Biaxial strain in the (001) plane needed to reach a target volume per atom in HfSn3O8 (P2/m)

The task is to find the biaxial strain in the (001) plane at which HfSn3O8 (P2/m) has a volume per atom of 12.42 Å³, to within 0.02 Å³. The calculations use PBEsol in VASP. Keep in mind that runs exist only for -1.2, 0, +1.2 and +2.4 %, so the answer must be one of these settings.

A first calculation at +1.2 % yields 12.36 Å³.

The value so far is too low. Since stretching a crystal usually gives it more volume, the next setting to try is +2.4 %, which gives 12.46 Å³.

Here the target falls in a gap. The results for the neighbouring settings +1.2 % and +2.4 % lie on either side of 12.42 Å³, and neither is within the tolerance. The nearest is +2.4 %, which gives 12.46 Å³. A linear estimate between the two places the target at roughly +1.9 %.